The task was to find the biaxial strain in the (001) plane at which the effective electron mass of WMoO6 (Pmc2_1) reached 0.836 mₑ, within 0.010 mₑ. This was answered with calculations using rev-vdW-DF2 in Quantum ESPRESSO. Only the settings 0, +0.5, +1 and +1.5 % were accessible to the calculations.

Starting at 0 %, the calculation returned 0.795 mₑ. The first result, obtained at the end of the available range, was too low. Only one direction was left to search, and +1 % was tried next. It gave 0.927 mₑ. The last two runs, joined by a straight line, pointed to about +0.31 %. The next run was therefore made at +0.5 %, the nearest available setting, and gave 0.861 mₑ. We found no available setting that gave 0.836 mₑ within the tolerance. The target fell between the results of the adjacent settings 0 % and +0.5 %, with +0.5 % the closer at 0.861 mₑ. A linear estimate put the crossing near +0.31 %.